We want to find the biaxial strain in the plane normal to [001] at which Co (hcp) has a pressure of -10 GPa, to within 1 GPa, using PBE in the unnamed code. Runs are only possible at the following settings: +0.65, +1.2, +2.45 and +4.15 %.

A first run at +2.45 % comes out at -6 GPa. Our current value is too high. Physics points the way here: stretching a crystal lowers the pressure in it. Following that, we moved to +4.15 % and obtained -10 GPa. The result is within the tolerance, which completes the search after two runs.